We determine the pressure at which the density of Ba2LaCu3O7 (Pmmm) reaches 7.154 g/cm³ within 0.020 g/cm³, using PBEsol calculations in VASP. Calculations are available only at the following settings: 0, 2.5, 5, 7.5 and 10 GPa.

At 0 GPa, the initial calculation yields 6.787 g/cm³.

The current value is too low. Since pressure raises the density, the next run uses 5 GPa and gives 7.037 g/cm³.

From a straight line through the last two runs, the target lies at about 7.3 GPa. The run at 7.5 GPa, the closest available setting, gives 7.152 g/cm³.

With this result inside the tolerance, the search concludes after three runs.

The table below lists every run in the sequence in which it was carried out.

\begin{tabular}{lr}
\hline
pressure (GPa) & density (g/cm³) \\
\hline
0 & 6.787 \\
5 & 7.037 \\
7.5 & 7.152 \\
\hline
\end{tabular}